Ti3Cu5IrW (Amm2): tuning the mean nearest-neighbour distance through the pressure

Calculations with LDA in SIESTA 5.4.2 are used to find a pressure for Ti3Cu5IrW (Amm2). At that setting, the mean nearest-neighbour distance should equal 2.512 Å within 0.002 Å. Only the settings 0, 2, 4, 6 and 8 GPa can be computed. Values between them are not available.

A first calculation at 2 GPa yields 2.529 Å.
So far the result is too high. It is known that pressure usually brings the atoms closer together. The search therefore moves to 4 GPa. The value there is 2.521 Å.
Drawing a straight line through the last two points, we expect the target near 6.2 GPa. The run at 6 GPa, the nearest setting, gives 2.513 Å.
The result is close enough to 2.512 Å. The search is complete after three runs.